Matching a set density of states near the Fermi level across crystals that contain potassium

This entry searches 10 crystals that contain potassium for a density of states near the Fermi level of 3.488 states/eV per atom. A deviation of 0.100 states/eV per atom is accepted. Each candidate is calculated in turn with LDA in Quantum ESPRESSO 7.5. Before these calculations, all structures were relaxed with r2SCAN. The following table lists each candidate with its mean atomic mass.

```json
[
  {"candidate": "K2IrF6", "structure": "P-3m1", "mean atomic mass (u)": 42.71},
  {"candidate": "KBaTa2O6", "structure": "Fm-3m", "mean atomic mass (u)": 63.43},
  {"candidate": "KCdI3", "structure": "cubic perovskite", "mean atomic mass (u)": 106.44},
  {"candidate": "KBaV2O6", "structure": "Fm-3m", "mean atomic mass (u)": 37.43},
  {"candidate": "KSnO3", "structure": "P4mm", "mean atomic mass (u)": 41.16},
  {"candidate": "KS", "structure": "rock salt", "mean atomic mass (u)": 35.58},
  {"candidate": "K2PbIF6", "structure": "Fm-3m", "mean atomic mass (u)": 52.63},
  {"candidate": "KS", "structure": "P6_3/mmc", "mean atomic mass (u)": 35.58},
  {"candidate": "K2PbClF6", "structure": "Fm-3m", "mean atomic mass (u)": 43.48},
  {"candidate": "KS", "structure": "NiAs type", "mean atomic mass (u)": 35.58}
]
```

For crystals that contain potassium, the mean atomic mass and the density of states near the Fermi level tend to move in opposite directions. A higher mean atomic mass usually means a lower density of states near the Fermi level. The search uses this pattern. The search starts with K2IrF6. The result is 0.803 states/eV per atom. The value is too low. The search moves to a lower mean atomic mass. For KS (rock salt), with 35.58 u, the result is 3.546 states/eV per atom. This is the crystal sought. The search stops after two runs.